Step by step: choosing the strain along [001] under uniaxial stress for a wanted band gap in AlP (zinc blende)

Using HSE06@PBE in GPAW 26.7.0, we will search for the strain along [001] under uniaxial stress at which the band gap of AlP (zinc blende) comes to 2.203 eV, allowing a deviation of 0.005 eV. The structures used here were relaxed beforehand with a different method, PBEsol. In this tutorial, the only settings we can run are 0, +0.8, +1.6 and +2.4 %.

To begin, a run at +0.8 % yields 2.267 eV. That is too high. With only one run, we do not yet know which way to go, so a second run is made at +1.6 %. It gives 2.235 eV. Next, we draw a straight line through the last two points. It meets the target near +2.40 %, so we run at +2.4 %, the closest setting, and get 2.203 eV. That is within the tolerance of the target, so the search is finished.